Among 13 crystals of four elements, which one has a formation energy of -0.6022 eV/atom to within 0.1000 eV/atom? We calculate the formation energy with LDA in VASP, taking one candidate at a time. The table below gives the mean atomic mass of each candidate, which is known beforehand.

```
candidate	structure	mean atomic mass (u)
LiLaSb2O7	I-4m2	45.58
B4Sb2AsN	R3m	46.96
TaNbH2O6	R-3	37.19
Al2In2As3N	Pm	65.30
La2TiFeO6	P4/mmm	47.75
LiTa2AgO6	R3	57.27
Ge2Pb2Te3Se3	Cm	117.94
PdPt3Si2Ge2	Pm	111.64
HfTiCN	P3m1	63.09
AlGaIn2Sb4	Pmm2	101.67
ZrHf2TiS8	P-42m	62.71
SiGeN2O	Cm	28.95
CdPbPF	P-6m2	92.40
```

The search is guided by a trend seen in earlier results for crystals of four elements, namely that those with a higher mean atomic mass mostly also have a higher formation energy. For LiTa2AgO6, the first candidate, the calculation yields -2.6625 eV/atom. This is too low, so the next candidate should have a higher mean atomic mass. We take PdPt3Si2Ge2, with a mean atomic mass of 111.64 u, and obtain -0.6119 eV/atom. This crystal therefore meets the target of -0.6022 eV/atom within the tolerance, and the search ends after two runs.